**Band gap of ZrGeO4 (P-4m2) as a function of pressure**

The task for ZrGeO4 (P-4m2) is to find the pressure that brings its band gap to 1.05 eV, within 0.01 eV, using PBEsol calculations in VASP. Of all possible settings, only 0, 3, 6 and 12 GPa can be used in a run.

Starting point 6 GPa yields 1.17 eV. The value lies above the target. Since one run cannot tell which direction helps, a second is made at 3 GPa, with 1.11 eV. A straight line through the last two runs reaches the target near 0.0 GPa. The nearest available setting is 0 GPa, which gives 1.05 eV. That is within tolerance, so the search stops here.